This part of the work searches over biaxial strain in the (001) plane for Al3In2As4P (Imm2) until its volume per atom matches 25.178 Å³ to within 0.030 Å³, using WC calculations in SIESTA. We can carry out the calculations at 0, +1, +2 and +3 %, and at no other settings.

First up is the run at 0 %, which gives 24.738 Å³.

Our current value is too low, and stretching a crystal usually gives it more volume. That tells us which side to search, so the next setting was +1 %, giving 24.960 Å³.

From the last two points, a straight line hits the target at roughly +2.0 %. The closest setting on offer is +2 %, with a result of 25.168 Å³.

This meets the target of 25.178 Å³ within the tolerance, and the search is finished.